**Target defect formation energy: a search among tin vacancies**

We are looking among 11 tin vacancies for one with a defect formation energy of 2.41 eV, give or take 0.30 eV. Candidates are calculated one by one with PBEsol in VASP. The outward shift of the neighbours for each candidate is already known from earlier calculations:

| candidate | crystal structure | defect | mean outward shift of neighbours (Å) |
|---|---|---|---|
| HfSn3O8 | C2/m | Sn vacancy (site 1 of 2), cell of 35 atoms | 0.1 |
| PtSn | NiAs type | Sn vacancy, cell of 31 atoms | 0.0 |
| Ge2Sn5C3 | P3m1 | Sn vacancy (site 1 of 5), cell of 29 atoms | 0.4 |
| Mg2GeSnN4 | Pc | Sn vacancy, cell of 31 atoms | 0.2 |
| Si2Sn | I4/mmm | Sn vacancy, cell of 26 atoms | -0.1 |
| SiSn | P3m1 | Sn vacancy (site 1 of 3), cell of 23 atoms | -0.8 |
| SnAs | rock salt | Sn vacancy, cell of 31 atoms | 0.1 |
| Sn2PbSe2S | P-3m1 | Sn vacancy, cell of 23 atoms | 0.1 |
| Si5Sn | P3m1 | Sn vacancy (site 1 of 2), cell of 35 atoms | -0.7 |
| MgCu4Sn | F-43m | Sn vacancy, cell of 23 atoms | 0.0 |
| Zn2GeSnO6 | R3 | Sn vacancy, cell of 39 atoms | 0.1 |

The choice is guided by earlier results for tin vacancies, where a larger outward shift of the neighbours usually came with a higher defect formation energy.

Starting with the Sn vacancy in HfSn3O8, we get a defect formation energy of 12.60 eV. That is too high, so we move to a crystal with a smaller outward shift of the neighbours: the Sn vacancy in SiSn, at -0.8 Å. It gives 2.22 eV. This crystal fits the requirement, which wraps up the search after two runs.